Among 16 bismuth-doped crystals, one with a change in volume per atom of 2.148 %, within 0.200 %, was searched for by calculating candidates one by one with PBE+D3(BJ) in VASP. Values of the distance to the site's neighbours from earlier calculations are available for all candidates and are collected in the table below.

| candidate | crystal structure | defect | mean distance to neighbours (Å) |
|---|---|---|---|
| NiPS3 | C2/m | Bi-doped, cell of 30 atoms | 2.6957 |
| NbW3Se8 | Pmm2 | Bi-doped, cell of 24 atoms | 2.7720 |
| TaNbW2S8 | Pmm2 | Bi-doped, cell of 24 atoms | 2.6644 |
| Sn4SeS7 | Pm | Bi-doped, cell of 24 atoms | 2.7323 |
| W4TeSe7 | P3m1 | Bi-doped, cell of 36 atoms | 2.8750 |
| HfTeS | P3m1 | Bi-doped, cell of 27 atoms | 3.0597 |
| ZrHf2SnS8 | P2/m | Bi-doped, cell of 24 atoms | 2.6946 |
| WSe2 | P6_3/mmc | Bi-doped, +2.4% biaxial strain in the (0001) plane, cell of 24 atoms | 2.8637 |
| Mo4TeSeS6 | Pm | Bi-doped, cell of 24 atoms | 2.8665 |
| SnSe2 | P6_3mc | Bi-doped, −3% biaxial strain in the (0001) plane, cell of 24 atoms | 2.8100 |
| W3MoSe4S4 | P3m1 | Bi-doped, cell of 36 atoms | 2.8871 |
| Mo4SeS7 | Pm | Bi-doped, cell of 24 atoms | 2.6258 |
| W2Mo2SeS7 | P3m1 | Bi-doped, cell of 48 atoms | 2.8651 |
| TiSnSe4 | P2/m | Bi-doped, cell of 24 atoms | 2.8608 |
| PbI2 | CdI2 type | Bi-doped, −0.75% biaxial strain in the (0001) plane, cell of 27 atoms | 3.1746 |
| MgAl2Se2S2 | R-3m | Bi-doped, −2.4% biaxial strain in the (0001) plane, cell of 28 atoms | 2.7333 |

In earlier results for bismuth-doped crystals, those with a larger distance to the site's neighbours were mostly found to have a smaller change in volume per atom, and the candidates were selected accordingly. With Bi-doped NiPS3 as the first candidate, the change in volume per atom is 1.499 %. The result falls short of the target. Moving to a smaller distance to the site's neighbours, we calculated Bi-doped TaNbW2S8 (2.6644 Å) and obtained 5.390 %. Next, Bi-doped ZrHf2SnS8 was chosen for its larger distance to the site's neighbours of 2.6946 Å, since the previous value was too high. It yields 2.176 %. Since its value matches the target of 2.148 % within the tolerance, this crystal is the one that was looked for.